10 crystals with the half-Heusler structure are candidates. Target linear thermal expansion coefficient at 300 K: 21 ×10⁻⁶/K, within 1 ×10⁻⁶/K. Each is calculated in turn with PET-OMAD-S in UPET.

The shear modulus of each candidate is known from earlier calculations.

```
candidate,shear modulus (GPa)
HfNiSn,70
MgCuBi,30
LiGaGe,36
LuPtSb,49
ScPdSb,44
YAuPb,33
LiInSn,17
LiGaSi,42
HfPdPb,45
LiMgP,41
```

Earlier results for crystals with the half-Heusler structure show that those with a higher shear modulus mostly have a smaller linear thermal expansion coefficient at 300 K. This guides the choice. HfPdPb first: 11 ×10⁻⁶/K. The value lies below the target, and a candidate with a lower shear modulus is taken: LiInSn (17 GPa), which gives 21 ×10⁻⁶/K. This crystal meets the target of 21 ×10⁻⁶/K within tolerance. Search ends.